Tuning the mean nearest-neighbour distance of SrTiO3 (cubic perovskite) through the pressure

Using VASP 6.6.1 at the PBEsol level, I search for the pressure that brings the mean nearest-neighbour distance of SrTiO3 (cubic perovskite) to 2.1012 Å, with a tolerance of 0.0010 Å. Calculations were feasible at 0, 2, 4 and 6 GPa and at no other setting.

I begin at 0 GPa, where I find 2.1093 Å. At this point my result was too high. It is known that pressure usually brings the atoms closer together, so the next setting I chose was 2 GPa, and it yielded 2.1019 Å. This is close enough to 2.1012 Å to meet the tolerance, and I stopped there.